Protocol: selecting one of the crystals that contain phosphorus by its band gap

I want to find, among 8 crystals that contain phosphorus, one with a band gap of 0.54 eV, within 0.08 eV. I compute the candidates one after another with HSE06 in the unnamed code. The geometries had been relaxed with r2SCAN+rVV10 before I ran these calculations. For every candidate I already have the mean atomic mass:

```
candidate	mean atomic mass (u)
GaBP2 (P-6m2)	35.62
GePS3 (Pc)	39.96
Al3B5P2N6 (P3m1)	17.56
Ga3B5P2N6 (P3m1)	25.58
SiPS3 (Pc)	31.05
GaB2As2P (Amm2)	45.36
GaB2PN2 (Amm2)	25.06
SnPS3 (Pc)	49.17
```

I guide the choice by a trend seen in earlier results for crystals that contain phosphorus: those with a higher mean atomic mass mostly have a larger band gap.

1. Run 1: GaB2PN2, with a band gap of 1.61 eV.
2. The last value is too high. I continue with Al3B5P2N6, whose mean atomic mass of 17.56 u is lower, and get 0.55 eV.

This crystal is the one I was looking for, so the search ends here.